A target minimum optical phonon frequency among crystals that contain calcium

Which crystal, of 15 crystals that contain calcium, reaches a minimum optical phonon frequency of 68.9 cm⁻¹, within 4.0 cm⁻¹? Candidates are calculated singly with PET-MAD-S 1.6+D3(BJ) in UPET.

Earlier calculations give the bulk modulus of each candidate:

| candidate | bulk modulus (GPa) |
|---|---|
| SrCaI2F2 (R-3m) | 22.99 |
| CaCdI4 (P2/m) | 14.76 |
| CaAlPO (P6_3mc) | 85.14 |
| Ca2AgSb (Heusler) | 42.37 |
| Ca2BrCl3 (P3m1) | 18.09 |
| CaMoN2 (P6_3/mmc) | 223.22 |
| Ca2NF (P-3m1) | 73.75 |
| Ba3CaCl8 (Pm-3m) | 37.08 |
| CaPbF4 (R-3m) | 79.28 |
| Ca4CI4 (I4/mmm) | 39.39 |
| SrCa2AsN (P4/mmm) | 62.11 |
| Sr2CaF6 (P-3m1) | 77.98 |
| CaMgZn4As4 (P2/m) | 65.72 |
| SrCa2F6 (Immm) | 83.01 |
| SrCa2SbN (P4/mmm) | 59.55 |

For crystals that contain calcium, earlier results link a higher bulk modulus to a higher minimum optical phonon frequency in most cases, which helps pick the next candidate.

The search starts with CaMgZn4As4, which gives 64.1 cm⁻¹.

The result falls short of the target, so a crystal with a higher bulk modulus follows. Sr2CaF6, with 77.98 GPa, gives 82.7 cm⁻¹.

Too high. Next comes Ca2NF, with a lower bulk modulus of 73.75 GPa. Result: 66.2 cm⁻¹.

The result lies within the tolerance, so this is the crystal being sought.